**A search over the share of Ba replaced by Ta for a wanted density of states near the Fermi level of BaSi2 (CdI2 type)**

Target: a density of states near the Fermi level of 0.21 states/eV per atom for BaSi2 (CdI2 type), within 0.01 states/eV per atom, reached by adjusting the share of Ba replaced by Ta. Method: HSE06, in the unnamed code. Calculations are available only at the following settings: 0, 5.56, 11.11 and 16.67 %.

Run 1 is made at 11.11 %. It gives 0.30 states/eV per atom.

The value lies above the target, and a single point does not tell the direction, so we try 0 % next and obtain 0.22 states/eV per atom.

The result lies close enough to the target of 0.21 states/eV per atom, and the search stops after two runs.